At which pressure does the lattice parameter c of InGeSbTe4 (I-4m2) come to 11.55 Å, within 0.03 Å? Calculations with PBEsol, run in GPAW 26.7.0, are used to settle this. Runs are possible only at the following settings: 0, 2, 4, 6 and 8 GPa.

The search begins at 0 GPa, where the calculation gives 11.73 Å. It is known that pressure usually shortens the lattice parameters. With the value so far too high, the workflow continues on the side this indicates and calculates 4 GPa, which yields 11.41 Å.

A linear estimate based on the last two runs gives about 2.2 GPa, and the run at the nearest available setting, 2 GPa, results in 11.55 Å. The value is close enough to the target, and the workflow ends the search at this point.